Calculations with HSE06@PBE in GPAW were made to find at which strain along [11-20] under uniaxial stress the minimum direct gap of Li2ZrN2 (P-3m1) would come to 3.764 eV, with a tolerance of 0.009 eV. All structures used here had first been relaxed with PBEsol. Calculations could be performed at -1.5, 0, +1.5 and +3 %, and at these settings alone.

The first run, at 0 %, gave 3.707 eV. The value was too low. Since one run alone did not indicate the direction, a second one followed at +3 %, giving 3.760 eV. The run at +3 %, with 3.760 eV, met the target. In all, two runs had been made.